Among 15 crystals of four elements, we look for a minimum direct gap of 4.593 eV within 0.200 eV, calculating one candidate after another with HSE06 in VASP. The crystal structures had been relaxed with PBEsol before these calculations. The known mean atomic mass of all candidates is listed in the following table.

| candidate | structure | mean atomic mass (u) |
|---|---|---|
| Zn4Te2SeS | Cm | 78 |
| Ba2AgIO6 | Fm-3m | 61 |
| Mg4TiSnO8 | P2/m | 28 |
| Sc2BiClO4 | P4/mmm | 50 |
| LaYSc2O6 | P3m1 | 41 |
| Mg2ZnCdTe4 | Cm | 92 |
| LiCr4BiO8 | I-4m2 | 39 |
| CsPbI2Cl | Pmmm | 126 |
| GePbSeS | R3m | 98 |
| Bi4PClO4 | C2/m | 97 |
| Ga2Tl2Te3Se | Fmm2 | 126 |
| Zn2Pb2TeSe3 | Pm | 114 |
| CaH12I2O6 | P321 | 19 |
| ZrTi2Pb3O9 | Pm | 64 |
| La2ScAlO6 | P4/mmm | 45 |

For crystals of four elements, earlier results link a higher mean atomic mass to a smaller minimum direct gap in most cases. Candidates are picked with this in mind.

We begin with Ba2AgIO6, which gives 1.149 eV. To raise the value, the next candidate has a lower mean atomic mass. This is Mg4TiSnO8 at 28 u, giving 4.507 eV. The result is close enough to 4.593 eV, and this crystal completes the search.